Out of 9 crystals that contain titanium, we want the one with a refractive index of 2.095, give or take 0.020. Each candidate gets its own SG4 run in VASP 6.6.1. The geometries here were relaxed with r2SCAN first. These calculations used them as they were.

Each candidate has a known band gap from earlier calculations. They are listed below.

```
candidate         band gap (eV)
CdTiO3 (R3c)                2.5
CaTiO3 (R3c)                2.8
SrTiO3 (R3c)                2.0
MgTiO3 (R3c)                3.4
Mg2TiSnO6 (R3)              3.2
Sr2TiO4 (I4/mmm)            2.0
MgTiZnSnO6 (R3)             2.8
TiZn2SnO6 (R3)              2.6
Sr4TiSnO8 (C2/m)            3.2
```

Here is a useful trend. Among crystals that contain titanium, when the band gap is larger, the refractive index is mostly lower. Earlier results show this. We follow it. The first run is MgTiZnSnO6, and it gives 2.194. Too high. So next we want a larger band gap. That's Sr4TiSnO8, at 3.2 eV. It gives 2.096. Good. This is the crystal we wanted.